The aim is to find the strain along [100] under uniaxial stress that gives Si2GeSn (Cm) a mean nearest-neighbour distance of 2.411 Å, within 0.001 Å. This is worked out with a series of calculations using LDA in GPAW 26.7.0. Runs are possible at -3.6, -2.4, -1.2 and 0 %, and at no other settings.

At 0 %, the first calculation comes out at 2.421 Å. The value so far is too high. Since stretching a crystal usually moves its atoms apart, the next setting to try is −1.2 %, which gives 2.416 Å.

A straight line through the last two runs reaches the target at about −2.4 %. The nearest available setting is −2.4 %, which gives 2.411 Å. That is within the tolerance, so the search ends here after three runs.